Volume per atom of ScAs (rock salt) as a function of pressure

Task: find the pressure at which ScAs (rock salt) has a volume per atom of 18.175 Å³, within 0.100 Å³. The runs use r2SCAN in VASP 6.6.1. We can run the calculation at 0, 5, 10 and 15 GPa only.

The first run is at 0 GPa. It gives 20.583 Å³. The result is too high. Recall that pressure lowers the volume per atom. We therefore try 10 GPa and get 18.790 Å³.

A straight line through the last two runs reaches the target at about 13.4 GPa. The nearest available setting is 15 GPa. It gives 18.123 Å³. That is close enough. The search took three runs.